Adjustment of biaxial strain in the (0001) plane to reach a specified volume per atom for PtTe (R-3m)

A target volume per atom of 22.42 Å³ for PtTe (R-3m), within 0.03 Å³, is approached by varying the biaxial strain in the (0001) plane, with each run computed using PBE+D3(BJ) in VASP. Only the settings -1, 0, +1 and +2 % were accessible to the calculations.

The search is started at 0 %, where 22.32 Å³ is obtained.

The value obtained so far was too low. Since stretching a crystal usually gives it more volume, the search was moved to +1 %, where 22.48 Å³ was obtained. No setting meets the tolerance. The neighbouring settings 0 % and +1 % give results either side of the target of 22.42 Å³, but neither lies close enough. The nearer is +1 %, with 22.48 Å³, and a straight line between the two results reaches 22.42 Å³ at about +0.6 %.